# Finding the biaxial strain in the (110) plane that gives GeO2 (Fd-3m) the wanted strain normal to the plane

For GeO2 (Fd-3m), we search for the biaxial strain in the (110) plane that gives a strain normal to the plane of -1.1 % within 0.2 %, calculating each setting with PBEsol in GPAW. Keep in mind that calculations are available only at -2, -1, +1 and +2 %, so the answer has to be one of these settings.

The first run, at -1 %, gives 1.1 %. So far the result is too high. Recall that a crystal that is stretched in a plane usually gets thinner across it. Following that, we try +1 % next and obtain -1.0 %. That is within the tolerance, which ends the search after two runs.